Finding the strain along [100] under uniaxial stress that gives MgTiCo6C2 (P4/mmm) a chosen volume per atom

For MgTiCo6C2 (P4/mmm), we search for the strain along [100] under uniaxial stress at which the volume per atom equals 10.157 Å³ within 0.010 Å³. All runs use PBEsol in the unnamed plane-wave code. Runs are possible at -2, -1, 0, +1 and +2 %, and at no other setting.

At +1 %, the first calculation yields 10.318 Å³. The current result is too high. We use the fact that stretching a crystal usually gives it more volume and choose -1 % as the next setting. This run gives 10.208 Å³.

Through the last two results, a straight line hits the target near -1.9 %. At -2 %, the nearest setting we can use, we get 10.156 Å³. This matches the target 10.157 Å³ within the tolerance, so no further run is needed. The search uses three runs.